The question is at which pressure the Fermi velocity of Ir (fcc) reaches 8.166 ×10⁵ m/s, within 0.020 ×10⁵ m/s. Calculations with PBEsol in GPAW answer it. The geometry of each crystal was relaxed beforehand, using r2SCAN. Values can be obtained at 0, 4, 8 and 12 GPa, but not in between.

The first setting is 0 GPa. It gives 7.928 ×10⁵ m/s. Too low a result at the end of the range leaves only one direction open. The first run gave such a result. The next run therefore uses 8 GPa. It yields 8.167 ×10⁵ m/s. That is within the tolerance, so no further run is needed.